**Adjusting pressure to reach a target lattice parameter a for LiI (rock salt)**

Using r2SCAN in GPAW, I search for the pressure that gives LiI (rock salt) a lattice parameter a of 5.88 Å, with a tolerance of 0.01 Å. Calculations can be run at 0, 1, 2 and 3 GPa, but not at values in between or beyond these.

I start at 3 GPa, which gives 5.81 Å.

At this point the result was too low. It is known that pressure usually shortens the lattice parameters, so the next run used 2 GPa and gave 5.87 Å. The search is complete after two runs, as the result falls within the tolerance.